This entry records a search for the isotropic strain at which NaCl (rock salt) attains a band gap of 5.27 eV to within 0.01 eV, using PBE in the unnamed code. For this question the available runs cover -3, -2.5, -2, -1.5, -1, 0, +0.5, +1, +1.5, +2, +2.5 and +3 % only.

Starting at 0 %, the calculation gives 5.00 eV.
The value lies below the target. With only one point it is unclear in which direction to move, so the next run is at −1 %. It gives 5.11 eV.
A linear estimate from the last two results puts the target near −2.45 %, so the next run is at −2.5 %, the closest setting available, and gives 5.29 eV.
The results at −2.5 % and −1 % enclose the target. The run at −1.5 %, which lies between them, comes out at 5.17 eV.
With the target bracketed by the runs at −2.5 % and −1.5 %, a setting in between, −2 %, is chosen, and it yields 5.23 eV.
No available setting reaches the target of 5.27 eV within the tolerance. It falls between the results of the neighbours −2.5 % and −2 %, of which −2.5 %, with 5.29 eV, is the closer. Joining the two results with a straight line puts the target at approximately −2.33 %.